### Going through crystals that contain silicon to hit a chosen maximum zone-centre phonon frequency without LO shift

Here we have 11 crystals that contain silicon, and we want the one whose maximum zone-centre phonon frequency without LO shift is 1001.9 cm⁻¹, within 30.0 cm⁻¹. We'll compute maximum zone-centre phonon frequency without LO shift candidate by candidate with MACE-MPA-0 in MACE 0.3.16. The table below gives the mean atomic mass for all candidates, known in advance.

```
candidate,structure,mean atomic mass (u)
Si3CO8,P3m1,18.7
ZrZnSi,P-62m,61.6
SiGe,P-6m2,50.4
SiSn,wurtzite,73.4
Ni5Pd3Si8,Pm,52.3
Si6C5,C2/m,20.8
Si2SnPbO8,Imm2,42.5
Zr3HfSi4,Pm,70.6
SiSn3O8,P2,42.7
ZrTa7Si8,Pmmm,98.9
ZnSiO3,R-3c,28.3
```

For crystals that contain silicon, a higher mean atomic mass has mostly gone with a lower maximum zone-centre phonon frequency without LO shift in earlier results, so that's a useful guide here.

1. Our first calculation is for ZrZnSi, and it gives 310.7 cm⁻¹.
2. Too low. Next is Si3CO8, whose mean atomic mass is lower at 18.7 u, and it gives 1331.0 cm⁻¹.
3. A straight line through the last two results puts the target at a mean atomic mass of about 32.5 u. The closest remaining candidate is ZnSiO3, at 28.3 u, and it gives 989.4 cm⁻¹.

That's within the tolerance of the target, so we have found our crystal.